### Screening of crystals of space group R3m for a target effective hole mass

The question addressed is which of 10 crystals of space group R3m has an effective hole mass of 0.37 mₑ, within 0.02 mₑ. The effective hole mass is calculated one candidate at a time with WC in SIESTA. The crystal structures had been relaxed with PBEsol before these calculations were made.

Below, the candidates are listed together with their minimum direct gap, known from earlier calculations.

```
candidate,minimum direct gap (eV)
HfSi4C5,1.327
Al4GaAs2P3,1.744
AlB4N5,3.779
AlGa4AsP4,1.376
YSc3InN5,1.228
Si4GeC5,2.614
GaIn4P5,0.547
Ga5As4P,0.721
Al4AsP3,2.095
Y2ScInN4,1.428
```

Among crystals of space group R3m, a larger minimum direct gap has mostly been found together with a larger effective hole mass in earlier results. The choice of the next candidate is guided by this.

A first calculation was made for AlGa4AsP4, giving 0.22 mₑ. The value is too low. The search moves to a larger minimum direct gap. For Al4GaAs2P3, with 1.744 eV, the result is 0.26 mₑ. According to a straight line through the last two results, a minimum direct gap of about 2.756 eV is needed. The nearest remaining candidate, Si4GeC5 (2.614 eV), gave 0.52 mₑ. The linear estimate based on the last two results is a minimum direct gap of about 2.112 eV. Since Al4AsP3, with 2.095 eV, comes nearest among the remaining candidates, it was chosen, and 0.38 mₑ was found. With this result, the crystal sought is identified, and the search is stopped.